# Tuning the volume per atom of PbSe (rock salt) through the strain along [110] under uniaxial stress

To find the strain along [110] under uniaxial stress at which PbSe (rock salt) attains a volume per atom of 29.67 Å³, within 0.02 Å³, we performed a series of rev-vdW-DF2 calculations with VASP 6.6.1. Since runs are possible only at 0, +1, +2 and +3 %, the answer is restricted to these values.

Starting at 0 %, we obtain 29.35 Å³.

It is known that stretching a crystal usually gives it more volume. As the current result was too low, this pointed to +1 % as the next setting, and the run there gave 29.45 Å³.

Drawing a straight line through the last two points suggests that the target is reached at roughly +3.2 %. At the nearest available setting, +3 %, the calculation yields 29.66 Å³.

This value lies within the tolerance, so the search was complete after three runs.